The task is to find, among 12 crystals that contain tin, a crystal with a maximum zone-centre phonon frequency without LO shift of 487.38 cm⁻¹, within 20.00 cm⁻¹. Each candidate is calculated in turn with MACE-MPA-0+D3(BJ) in MACE 0.3.16. The table below lists the volume per atom for every candidate, taken from earlier calculations.

```
candidate            volume per atom (Å³)
Sr2SnPbO6 (Fm-3m)                   14.57
Ba3Ti2SnO9 (Amm2)                   13.55
Mg2ZrSnO6 (I4/m)                    12.38
Si3Ge6SnPb2 (P31m)                  25.29
ZrSn3S8 (P2/m)                      22.18
Ba2Ti3SnO9 (P4/mmm)                 12.64
SnSeS (P3m1)                        23.99
CdSn3O4 (P4mm)                      17.73
Mg2SiSnO6 (R3)                      10.11
Ti2SnPb3O9 (Cm)                     13.08
TiSnPb2O6 (Fm-3m)                   13.02
BaSn2PbO6 (Amm2)                    14.20
```

Among crystals that contain tin, a larger volume per atom has mostly gone with a lower maximum zone-centre phonon frequency without LO shift in earlier results, which helps us decide what to try.

1. First up is SnSeS. Its maximum zone-centre phonon frequency without LO shift is 305.03 cm⁻¹.
2. We need to go up, so we try a smaller volume per atom: CdSn3O4 at 17.73 Å³, which gives 483.44 cm⁻¹.

That is a hit: CdSn3O4 gives 483.44 cm⁻¹, close enough to 487.38 cm⁻¹, found after two runs.